This part records a search among 9 films with (11-20) faces for a surface energy of 0.7 J/m², within 0.1 J/m². Each candidate was calculated on its own with PBEsol+D3 in SIESTA 5.4.2. Each candidate's mean nearest-neighbour distance is known from earlier calculations and is given in the following table.

```
candidate,crystal structure,film,mean nearest-neighbour distance (Å)
MgZnSe2(11-20),R3m,8.2 Å,2.45
MgGeN2(11-20),P3m1,11.2 Å,1.87
InN(11-20),wurtzite,9.0 Å,2.13
CdS(11-20),wurtzite,6.2 Å,2.47
LaAuO2(11-20),R-3m,7.8 Å,2.07
Zn3Te2Se(11-20),P3m1,6.4 Å,2.52
CdTe(11-20),wurtzite,6.9 Å,2.77
CdO(11-20),wurtzite,7.2 Å,2.14
GaInSb2(11-20),P3m1,4.5 Å,2.67
```

Among films with (11-20) faces, the earlier calculations mostly pair a larger mean nearest-neighbour distance with a lower surface energy. I applied this rule only to films with (11-20) faces when choosing the next candidate. First I calculated CdTe(11-20) and got 0.4 J/m². Since the result was too low, the next candidate needed a smaller mean nearest-neighbour distance. I chose Zn3Te2Se(11-20), with 2.52 Å, and got 0.5 J/m². A straight line through the last two results puts the target at a mean nearest-neighbour distance of about 2.02 Å. Of the candidates left, LaAuO2(11-20) comes nearest with 2.07 Å, and it gave 1.1 J/m². The last two results place the target at a mean nearest-neighbour distance of about 2.37 Å on a straight line. Nearest among the remaining crystals is MgZnSe2(11-20) (2.45 Å), which gave 0.7 J/m². That matches the target of 0.7 J/m² within the tolerance, which makes this crystal the one sought. The search took four runs.